Finding the strain along [110] under uniaxial stress that gives Al3Mo (I4/mmm) the volume per atom we want

Suppose we want the volume per atom of Al3Mo (I4/mmm) to be 14.970 Å³, give or take 0.010 Å³. What strain along [110] under uniaxial stress is needed? Calculations with PBEsol, using Quantum ESPRESSO 7.5, will tell us. We are limited to a fixed set of settings here, namely -0.8, 0, +0.8 and +1.6 %, so no other values can be chosen.

At −0.8 %, the first run comes out at 14.740 Å³. With the value currently too low, we can use the fact that stretching a crystal usually gives it more volume. This points us to 0 %, which gives 14.819 Å³. A linear estimate from the last two runs points to about +1.53 %. The nearest setting we can use is +1.6 %, and it gives 14.976 Å³. This lies within the tolerance, so the search is finished after three runs.